**Setting the pressure to obtain a target Fermi velocity for Na3Hg (Fm-3m)**

We want to know the pressure for which the Fermi velocity of Na3Hg (Fm-3m) comes to 8.34 ×10⁵ m/s within 0.02 ×10⁵ m/s. Calculations with PBEsol, carried out in GPAW, will tell us. You are limited to the settings 0, 1.5, 3, 4.5 and 6 GPa, and no runs can be made at values in between.

As a starting point we take 1.5 GPa, and the result is 8.19 ×10⁵ m/s. The result falls short of the target. To find out which way to move, we need a second run, at 3 GPa, and this one gives 8.27 ×10⁵ m/s. A linear estimate from the last two runs puts the target at roughly 4.3 GPa. The nearest setting available is 4.5 GPa, which gives 8.33 ×10⁵ m/s. This meets the target of 8.34 ×10⁵ m/s within the tolerance, and the search is complete.